In this example, the question is which of 10 crystals of three elements has a mean nearest-neighbour distance of 2.376 Å, within 0.020 Å. We calculate the mean nearest-neighbour distance for one candidate at a time, using PBEsol in VASP. The mean atomic mass of each candidate is already known, as listed in the table below.

| candidate | structure | mean atomic mass (u) |
|---|---|---|
| LuPtSn2 | P4/mmm | 151.9 |
| Mn5CdS | P4/mmm | 59.9 |
| TiPdN2 | P6_3/mmc | 45.6 |
| MgCu2O3 | Cmc2_1 | 33.2 |
| AlIn2N3 | C2/c | 49.8 |
| NbMo2N3 | P-6m2 | 54.5 |
| LiZnAs | half-Heusler | 49.1 |
| ScGaO3 | I4/mcm | 32.5 |
| TiPdSi2 | Pmc2_1 | 52.6 |
| Pt2SiGe | P4mm | 122.7 |

What do earlier results for crystals of three elements tell us? Mostly, a higher mean atomic mass goes together with a larger mean nearest-neighbour distance, and we will let this guide the choice.

To start, we calculate MgCu2O3 and obtain 1.938 Å. That falls short, so the next candidate is Mn5CdS, with a higher mean atomic mass of 59.9 u. Its result is 2.390 Å. This is the crystal we were looking for, so the search is finished.